Finding the biaxial strain in the (010) plane at which Ag2AuSn (Pmm2) attains a chosen strain normal to the plane

The aim here is to find at which biaxial strain in the (010) plane the strain normal to the plane of Ag2AuSn (Pmm2) comes to 1.736 %, within 0.200 %. I answer this with PBEsol calculations in VASP. Calculations can be carried out only at the following settings: -1.6, -0.8, +0.8 and +1.6 %.

The initial calculation at +0.8 % resulted in −0.858 %. The value obtained so far was too low. Since a crystal that is stretched in a plane usually gets thinner across it, I chose −1.6 % as the next setting, which gave 1.691 %. This is close enough to 1.736 % to fall within the tolerance, so no further runs were needed.